Search over 12 crystals that contain rhodium. Target mean nearest-neighbour distance: 2.769 Å within 0.030 Å. Each candidate is a separate r2SCAN calculation in VASP. Known mean atomic mass of each candidate:

```
candidate           mean atomic mass (u)
Co6NiRh (Pmm2)                     64.40
NbGaRhRu (P4mm)                    91.65
Rh3Sb (Cu3Au type)                107.62
CuRhO2 (R-3m)                      49.61
LuRh3B (Pm-3m)                     98.90
Pt6RhIr (P-6m2)                   183.20
FeRh2O4 (spinel)                   46.52
Al3NiRh2 (P-3m1)                   57.58
CuRhAs (P-62m)                     80.46
GaRh (CsCl type)                   86.32
NiRh2Ge3 (P-3m1)                   80.40
Al4CoRh2Ru (P4mm)                  59.22
```

The search relies on earlier results for crystals that contain rhodium. In these, the mean nearest-neighbour distance is mostly larger where the mean atomic mass is higher.

Al3NiRh2 is calculated first. It gives 2.531 Å.

Too low. So the next pick has a higher mean atomic mass. NbGaRhRu, with 91.65 u, gives 2.625 Å.

The value is too low, so the search moves to a higher mean atomic mass. Rh3Sb has 107.62 u, and its result is 2.778 Å.

This is the crystal that was looked for. The search ends here.